Suppose an effective hole mass of 0.614 mₑ is required, within 0.050 mₑ. Which of 9 crystals of space group I-42m provides it? We calculate candidates one at a time, using VASP 6.6.1 with PBEsol. Here are the candidates together with their band gap, taken from earlier calculations.

| candidate | band gap (eV) |
|---|---|
| Zn2AlAgTe4 | 1.1 |
| In4AsP3 | 0.3 |
| Na2CaSiO4 | 3.8 |
| MgZn3S4 | 2.3 |
| MgZn3Se4 | 1.5 |
| Ca2GaAgTe4 | 1.2 |
| Y2ZrPbO6 | 2.3 |
| MgZn3Te4 | 1.4 |
| HfMnCu2S4 | 0.8 |

Among crystals of space group I-42m, earlier results show that the effective hole mass is mostly larger where the band gap is larger. This rule guides the search.

Starting with In4AsP3, the calculation gives an effective hole mass of 0.069 mₑ. Too low, then. Next is HfMnCu2S4, whose band gap of 0.8 eV is larger, and it yields 0.583 mₑ. With this crystal the search ends after two runs.